The question here is which share of Se replaced by S gives SbSeI (Pnma) a lattice parameter a of 8.422 Å, within 0.010 Å. We calculate the lattice parameter a with PBE+D3(BJ), using GPAW 26.7.0. We can only run the calculations at 0, 25, 50, 75 and 100 %.

At 0 %, our first run yields 8.617 Å.

I start at one end of the range, and the result is too high. This leaves settings on one side only. With 50 %, the value becomes 8.539 Å.

The direction is right but the step is too small. At 75 %, further along, the result is 8.478 Å.

Drawing a straight line through the last two results, we place the target at about 98 %. At 100 %, the nearest setting we can use, the result is 8.425 Å.

This meets the target of 8.422 Å within the tolerance, and the search finishes after four runs.